We search 12 crystals of four elements for one with a Debye temperature of 352.16 K, within 10.00 K. One candidate at a time is calculated with PBEsol in VASP.

Earlier calculations give the mean nearest-neighbour distance of each candidate, as listed below.

| candidate | structure | mean nearest-neighbour distance (Å) |
|---|---|---|
| Nb2VCN2 | Amm2 | 2.1632 |
| Al3InAs3P | Amm2 | 2.4335 |
| Na2ZnSnO4 | C2/m | 2.1660 |
| AlGaIn2O6 | P-6m2 | 1.9639 |
| AlGaTlP3 | P3m1 | 2.3935 |
| YScGa2O6 | R3 | 2.0112 |
| Li4Zn3CdAs4 | P-43m | 2.5590 |
| SnPbSeS | Pmm2 | 2.8610 |
| Li3NbTe3Se | R3m | 2.5356 |
| BaZr2PbO6 | P4/mmm | 2.2499 |
| GaBiTeO6 | P312 | 1.9975 |
| Be3CdSeS3 | P3m1 | 2.1416 |

Among crystals of four elements, a larger mean nearest-neighbour distance mostly goes with a lower Debye temperature, as earlier results show. We use this to choose among the candidates.

Starting with BaZr2PbO6, we obtain 475.63 K.

This is too high, so the next candidate should have a larger mean nearest-neighbour distance. We take Al3InAs3P, whose mean nearest-neighbour distance is 2.4335 Å. It gives 352.69 K.

The value is within the tolerance. This crystal is therefore the one sought, and the search ends after two runs.